Calculations with VASP at the r2SCAN level are used to find the strain along [1-100] under uniaxial stress at which SrZn2Sb2 (P-3m1) has a density of 5.557 g/cm³ ± 0.005 g/cm³. The data set contains runs at -1.2, 0, +1.2 and +2.4 % and at no other settings.

Run 1: 0 %, result 5.626 g/cm³. Value so far: too high. Physically, stretching a crystal usually lowers its density. The search therefore moves to +2.4 %, with the result 5.556 g/cm³. With 5.556 g/cm³ at +2.4 %, the target of 5.557 g/cm³ is met after two runs. An exact value of 5.557 g/cm³ corresponds, by interpolation, to about +2.37 %.